This section searches 11 crystals of space group I-4m2 for a crystal with a maximum zone-centre phonon frequency without LO shift of 398 cm⁻¹, allowing a deviation of 10 cm⁻¹. Calculations with MACE-MPA-0 in MACE 0.3.16 are carried out for one candidate after another.

Earlier calculations give the volume per atom of each candidate, as listed in the following table.

```
candidate   volume per atom (Å³)
Ba2MnRuBi4                 31.82
TiVO4                      11.62
NbRuO4                     12.56
HfTiO4                     13.01
SnBi2Te2S2                 30.56
Al4GaAs3P2                 22.32
Al3Ga4As6P                 23.10
ScNbO4                     13.69
GaIn2Sb2P                  30.63
In5As2P3                   27.80
GeSb2S4                    23.43
```

For crystals of space group I-4m2, earlier results show a general trend: where the volume per atom is larger, the maximum zone-centre phonon frequency without LO shift is mostly lower. This trend guides the choice.

For the first candidate, Ba2MnRuBi4, the calculated maximum zone-centre phonon frequency without LO shift is 155 cm⁻¹. The value falls short of the target. The next choice is Al4GaAs3P2, which has a smaller volume per atom of 22.32 Å³, and the calculation gives 399 cm⁻¹. That result is within the tolerance, so this is the crystal that was sought.